# In search of the right share of Se replaced by Te: the lattice parameter c of Pb5Se3S2 (Fmmm)

The aim here is to find the share of Se replaced by Te at which Pb5Se3S2 (Fmmm) attains a lattice parameter c of 30.1628 Å, to within 0.0500 Å. The answer comes from calculations with PBEsol, run in VASP. Within this study, a crystal can be computed at 0, 16.7, 50, 83.3 and 100 % only.

Starting at 50 % gives a value of 30.6607 Å. This is too high, and a single run does not show which way to go, so a second run is made at 16.7 %. It gives 30.3551 Å. Since the value is approaching the target but has not reached it, the following run is at 0 %. It returns 30.1921 Å. The result falls within the tolerance, which concludes the search.